**Setting the biaxial strain in the (001) plane for a given volume per atom of Ga3Fe3N4Cl4 (Imm2)**

The volume per atom of Ga3Fe3N4Cl4 (Imm2) is to be brought to 15.44 Å³, within 0.01 Å³, by choice of the biaxial strain in the (001) plane. Runs at several settings are calculated with MACE-MPA-0 in MACE. Only the settings 0, +0.8, +1.6 and +2.4 % can be used for the runs.

At 0 %, a value of 15.16 Å³ is found in the first run. Because stretching a crystal usually gives it more volume, a value that is too low indicates on which side the next setting should lie. The setting +1.6 % was taken and yielded 15.36 Å³. From a straight line through the last two results, the target is expected near +2.24 %. The run is made at +2.4 % and gives 15.44 Å³. With this, the target of 15.44 Å³ is met within the tolerance, and the search is ended.